# Selecting from crystals of space group Pmm2 by bulk modulus

With PBEsol in the unnamed plane-wave code, the bulk modulus of 9 crystals of space group Pmm2 is calculated in turn to find one within 10.0 GPa of 43.1 GPa.

Earlier calculations supply the following values of mean nearest-neighbour distance:

```
candidate   mean nearest-neighbour distance (Å)
HfTi2Pb3O9                                2.020
Mo2SiC                                    2.269
VMoN2                                     2.091
TaMoN2                                    2.184
NbMoN2                                    2.187
InAgTeSe                                  2.647
CuIrW2                                    2.686
HfTa2NbN4                                 2.210
Hg4SeS3                                   2.557
```

The choice is guided by earlier results for crystals of space group Pmm2: where the mean nearest-neighbour distance is larger, values of bulk modulus are mostly lower. First comes TaMoN2, which gives 366.3 GPa. This is above the target. A candidate with a larger mean nearest-neighbour distance should help, and InAgTeSe has one, at 2.647 Å. Its result is 48.9 GPa. That meets the target of 43.1 GPa, and the search stops after two runs.